At which strain along [0001] under uniaxial stress does CoSn (P6/mmm) have a uniaxial stress of 4.1 GPa, within 0.8 GPa? To find out, we run PBEsol calculations in VASP at several settings. Calculations are available only at -3, -1.5, +1.5 and +3 %, so the answer has to be chosen from among these settings.

At -1.5 %, the first run gives a value of -4.1 GPa. We know that more stretching needs more tensile stress. With the value so far too low, this tells us to continue with +3 %, and that run yields 7.1 GPa.

The linear estimate from the last two runs is about +1.8 %, so the next run is at the nearest available setting, +1.5 %. It gives 3.7 GPa. With this result inside the tolerance, the search is finished.